To establish the share of Cu replaced by Ag that gives Cu3Sn (Pmmn) a distance to the site's neighbours of 2.789 Å, within 0.001 Å, a series of PET-MAD-S 1.6 calculations is run in UPET. Calculations are available only at 0, 4.17, 8.33 and 16.67 %.

Starting at 4.17 %, the calculation gives 2.785 Å.

The value is lower than the target. To establish which way to proceed, a second calculation is performed at 0 %, which yields 2.712 Å.

Since the previous step took the result further from the target, a setting on the other side is tried next. At 8.33 %, the result is 2.791 Å.

Although 2.789 Å lies between the results for 4.17 % and 8.33 %, which are adjacent among the available settings, both results lie outside the tolerance. The best available setting is therefore 8.33 %, with 2.791 Å. Linear interpolation between the two gives approximately 6.9 % as the point where the target would be met.